### Dependence of the minimum direct gap of MgTe (wurtzite) on the strain along [0001] under uniaxial stress

At what strain along [0001] under uniaxial stress does the minimum direct gap of MgTe (wurtzite) come to 2.353 eV, within 0.007 eV? To find out, calculations were run with PBE in FLEUR MaX-R8.1. Calculations are available only at the settings 0, +0.8, +1.6 and +2.4 %.

The search begins at +0.8 %, where the result is 2.333 eV.

The first result falls short of the target. To learn which way the value changes, a second run is made at +1.6 %, and it yields 2.290 eV.

Moving the setting this way made the result worse, so the next run is placed on the other side, at 0 %, where it gives 2.368 eV.

No available setting meets the tolerance. The settings 0 % and +0.8 % are neighbours, and the target of 2.353 eV lies between their results, but neither result is close enough. The closer of the two is 0 %, with 2.368 eV. A straight line between the two results reaches the target at about +0.34 %.